Target effective electron mass among crystals of three elements

Among 9 crystals of three elements, the workflow seeks one with an effective electron mass within 0.02 mₑ of 0.30 mₑ, calculating the effective electron mass with optB86b-vdW in VASP 6.6.1 for one candidate at a time. All calculations use structures relaxed earlier with r2SCAN. Earlier calculations give the minimum direct gap of each candidate:

| candidate | structure | minimum direct gap (eV) |
|---|---|---|
| HfSnO4 | I4_1/a | 3.18 |
| Si5GeC6 | P3m1 | 3.15 |
| HfSiO4 | R-3m | 1.74 |
| CsSnBr3 | cubic perovskite | 0.55 |
| BPO4 | I-4 | 7.73 |
| SiGe3O8 | P2/m | 2.44 |
| NaLiSe2 | P6_3/mmc | 0.54 |
| Ga2TeS2 | I4_1md | 2.18 |
| ZrHfO4 | R-3m | 3.65 |

The choice is guided by earlier results for crystals of three elements: a larger minimum direct gap there mostly comes with a larger effective electron mass.

1. The first candidate is HfSiO4, with an effective electron mass of 0.85 mₑ.
2. The result lies above the target, so the search moves to a smaller minimum direct gap. NaLiSe2, at 0.54 eV, gives 0.29 mₑ.

The crystal therefore meets the target 0.30 mₑ, which completes the search.